# Screening crystals of space group C2/m for a target minimum direct gap

Among 10 crystals of space group C2/m, the search is for one with a minimum direct gap of 0.574 eV within 0.080 eV, using PBE calculations in VASP, one candidate at a time.

Each candidate's volume per atom, known from earlier calculations, appears in the following table.

```json
[
  {"candidate": "Ge4Te2SeS", "volume per atom (Å³)": 24.148},
  {"candidate": "Li7InO4", "volume per atom (Å³)": 13.163},
  {"candidate": "Mg2GeSn2O8", "volume per atom (Å³)": 12.181},
  {"candidate": "Ca2SnPbO6", "volume per atom (Å³)": 13.808},
  {"candidate": "Mg4SiSnO8", "volume per atom (Å³)": 10.925},
  {"candidate": "Sr4ScNbO8", "volume per atom (Å³)": 15.037},
  {"candidate": "TaSbO5", "volume per atom (Å³)": 14.130},
  {"candidate": "Li3Zn2SbO6", "volume per atom (Å³)": 10.017},
  {"candidate": "Li5TaSe5", "volume per atom (Å³)": 21.566},
  {"candidate": "V2Cd2O7", "volume per atom (Å³)": 14.729}
]
```

For crystals of space group C2/m, earlier results point to a link: a larger volume per atom usually comes with a smaller minimum direct gap. The search uses this as a guide.

The search opens with Sr4ScNbO8, which gives 2.381 eV. This is too high, so a crystal with a larger volume per atom is next: Ge4Te2SeS, with 24.148 Å³. It gives 0.291 eV. The last two results, joined by a straight line, point to a volume per atom near 22.914 Å³. Next is Li5TaSe5, whose volume per atom of 21.566 Å³ is closest, and it gives 0.568 eV. After three runs, Li5TaSe5 reaches 0.568 eV and so meets the target of 0.574 eV.